**Finding the biaxial strain in the (0001) plane that gives ZrHf2Se3S3 (P3m1) the wanted minimum direct gap**

For ZrHf2Se3S3 (P3m1), we search for the biaxial strain in the (0001) plane that gives a minimum direct gap of 1.37 eV, within 0.01 eV. Each run uses r2SCAN+D3(BJ) in GPAW 26.7.0. Only -1.5, -0.75, 0, +0.75 and +1.5 % are available as settings for the runs.

The first run, at 0 %, gives 1.32 eV.

The value is too low. With only one run we cannot tell the direction, so a second run at +0.75 % follows and gives 1.37 eV. That is close enough to the target of 1.37 eV, and the search ends.